Search over biaxial strain in the (10-10) plane for a target mean nearest-neighbour distance in ZnCO3 (R-3c)

We want to know the biaxial strain in the (10-10) plane at which ZnCO3 (R-3c) has a mean nearest-neighbour distance of 1.4678 Å, to within 0.0009 Å. The runs below were done with PET-OMat-S in UPET. Results can be looked up for the settings -3, -2, -1 and 0 %, but not for any intermediate setting.

A first calculation at -2 % yields 1.4553 Å.

At this point the result is too low. It is known that stretching a crystal usually moves its atoms apart. The search therefore continues with 0 %, and the value becomes 1.4674 Å.

This is within the tolerance, so the search stops here.